This search looks among 12 crystals that contain germanium for a minimum direct gap of 1.6 eV within 0.2 eV. Each candidate is calculated in turn with PBEsol in the unnamed code. Listed here is formation energy for the candidates, as found in earlier calculations.

| candidate | structure | formation energy (eV/atom) |
|---|---|---|
| GeO2 | P6_322 | -1.61 |
| Zr3GeO8 | Cmmm | -2.97 |
| Hf2TiGeO8 | Pm | -2.90 |
| Cs2GePbI6 | Fm-3m | -1.10 |
| TaIrGe | half-Heusler | -0.59 |
| Si2GeO6 | C222 | -2.42 |
| MgTiGeO5 | Amm2 | -2.50 |
| ZrHfSiGeO8 | I-4 | -2.91 |
| SiGe4SnN8 | R3m | -0.14 |
| Si2GeSn | P31m | 0.08 |
| Si3GeO8 | P1 | -2.51 |
| Mg2TiGeO6 | C2/m | -2.51 |

For crystals that contain germanium, earlier results indicate that minimum direct gap mostly falls where formation energy is higher. The search uses this to pick candidates.

The search begins with ZrHfSiGeO8, which gives 4.5 eV. Since the result is above the target, TaIrGe is chosen next for its higher formation energy of -0.59 eV/atom. Its result is 1.6 eV. The search is complete after two runs, since this crystal meets the target.